Locating the biaxial strain in the (001) plane that gives Si3CO8 (C2) a chosen band gap

The aim is to find the biaxial strain in the (001) plane at which the band gap of Si3CO8 (C2) reaches 6.072 eV, to within 0.006 eV. Calculations with PBE+D3 in GPAW are used for this. Each structure had first been relaxed with PBEsol. The choice of setting is confined to -1.5, -0.75, 0, +0.75 and +1.5 %.

Starting at 0 % gives 6.044 eV. Too low, but a single run cannot show which way to go. A second run at -1.5 % gives 6.103 eV. By a linear estimate the target lies at about -0.71 %. The nearest setting is -0.75 %, and it returns 6.076 eV. This is within the tolerance, so the search ends.